This search determines the biaxial strain in the (110) plane that brings the minimum direct gap of ZnSiAs2 (I-42d) to 1.2 eV (tolerance 0.1 eV). Each run is a GLLB-SC calculation in GPAW 26.7.0. Crystal structures were taken from earlier HSE06 relaxations. Runs are available only at -3.6, -2.4, -1.2 and 0 %.

We begin at 0 % and obtain 2.0 eV. A run at one limit of the range gave a value that is too high. The search can only move inward from there. Next comes −2.4 %, with a result of 1.5 eV. A linear estimate from the last two runs puts the target near −3.8 %. The closest setting available is −3.6 %, and it yields 1.2 eV. This is within the tolerance, and the search ends.